Locating the biaxial strain in the (110) plane at which AlBN2 (P-4m2) attains a required density

Using Quantum ESPRESSO 7.5 with PBEsol, we determined which biaxial strain in the (110) plane brings the density of AlBN2 (P-4m2) to 3.352 g/cm³, allowing a deviation of 0.007 g/cm³. Runs are available at -2, -1, 0, +1 and +2 % and at no other settings.

The initial setting of 0 % results in 3.386 g/cm³. The current value is too high. As stretching a crystal usually lowers its density, the appropriate next setting is +2 %, and this yields 3.319 g/cm³. A linear estimate based on the last two points places the target near +1.0 %. We therefore ran at +1 %, the closest setting available, and obtained 3.351 g/cm³. This lies within the tolerance, and the search ends here.